The goal is a density of states near the Fermi level of 1.342 states/eV per atom for RhRu (C2/m), within 0.010 states/eV per atom. We vary the thickness of a film with (001) faces and calculate with PBEsol in Quantum ESPRESSO 7.5. Calculations are available only at 4.1, 8.2, 12.3 and 16.5 Å.

Run one uses 4.1 Å and gives 1.527 states/eV per atom. The search began at an end of the available settings. That result exceeds the target. The next candidate is 8.2 Å, on the only side left. It yields 1.391 states/eV per atom. The value moved the right way but not far enough. Going on to 16.5 Å gives 1.237 states/eV per atom. Since the target lies between the runs at 8.2 Å and 16.5 Å, we choose 12.3 Å. It gives 1.337 states/eV per atom. The target is reached within the tolerance. In total, four runs were made.